The question is which pressure gives BiSb3Te3Se3 (R3m) a mean nearest-neighbour distance of 2.8998 Å, to within 0.0030 Å, and it is answered by r2SCAN+D3(BJ) calculations in VASP. Calculations are available only at 0, 1.5, 3, 4.5 and 6 GPa, so the answer has to be chosen from among these settings.

We begin at 0 GPa and obtain 2.9576 Å. The result up to now is too high. It is known that pressure usually brings the atoms closer together, so the setting should be changed in that sense, and we therefore try 1.5 GPa, obtaining 2.9413 Å. The linear estimate from the last two runs is about 5.3 GPa, so the next run is at the nearest available setting, 6 GPa. It gives 2.8981 Å. This is within the tolerance, so the search ends here after three runs.